### A prescribed density for MgZnSe2 (P3m1) and the biaxial strain in the (0001) plane required to reach it

The aim is to find the biaxial strain in the (0001) plane that brings the density of MgZnSe2 (P3m1) to 4.43 g/cm³, within 0.01 g/cm³. This is done by a sequence of calculations with PET-OMAD-S+D3(BJ) in UPET 0.3.1. The settings open to calculation are restricted to -1.6, -0.8, 0, +0.8 and +1.6 %.

The first run, at 0 %, gives 4.39 g/cm³. The value obtained so far is too low. Since stretching a crystal usually lowers its density, the next run is made at -1.6 %, which gives 4.47 g/cm³.

If the last two runs are joined by a straight line, the target is reached at about -0.80 %. The nearest setting that can be used is -0.8 %, where the value is 4.43 g/cm³. Since this falls within the tolerance, the search is complete, three runs having been made.